Using Quantum ESPRESSO with PBE+D3(BJ), we calculate the mean nearest-neighbour distance of 10 crystals of four elements one at a time, until one reaches 3.06 Å within 0.05 Å.

The table below lists the mean atomic mass of each candidate, which is already known.

```
candidate   structure  mean atomic mass (u)
ZnCdBr2Cl2         Cm                 68.08
Bi5SbTe5Se       P3m1                156.97
LiAsNF            R3m                 28.72
AlB3P2N2         Pmm2                 18.67
AlGaSbP          P3m1                 62.36
LiInI2Br2        P2/m                 89.23
NaGaH4O4         P2/m                 16.07
CdAu2GeO4       P-3m1                 80.37
MgCdI2Br2        Pmm2                 91.72
InBi2SbSe6        R3m                112.84
```

Guiding the search is a trend seen earlier in crystals of four elements, whose members with a higher mean atomic mass mostly show a larger mean nearest-neighbour distance. First up is ZnCdBr2Cl2: 2.56 Å. Below target, so we choose a higher mean atomic mass. InBi2SbSe6 (112.84 u) gives 2.83 Å. The linear estimate from the last two results is a mean atomic mass of about 150.97 u. Bi5SbTe5Se, with 156.97 u, is nearest among those left and gives 3.07 Å. This crystal is the one sought, so the search ends after three runs.